### Finding the share of Br replaced by I at which Cs2Pb2Br3Cl3 (Pmmm) reaches a target formation energy

We now ask at which share of Br replaced by I the formation energy of Cs2Pb2Br3Cl3 (Pmmm) reaches -1.4186 eV/atom, to within 0.0060 eV/atom, and we answer this with calculations using PBEsol in VASP. The only settings at which we can run the calculation are 0, 33.3, 66.7 and 100 %.

Our first run is made at 0 % and returns -1.4686 eV/atom. The first run was made at one end of the range of settings, and its value came out too low. Only settings on one side of it are left to try, so we turn next to 66.7 %, which gives -1.3787 eV/atom.

Fitting a straight line to the last two points, we expect the target at about 37 %, so the next run is at 33.3 %, the nearest available setting. It yields -1.4209 eV/atom. That falls within the tolerance, so no further runs are needed, and the search is complete after three runs.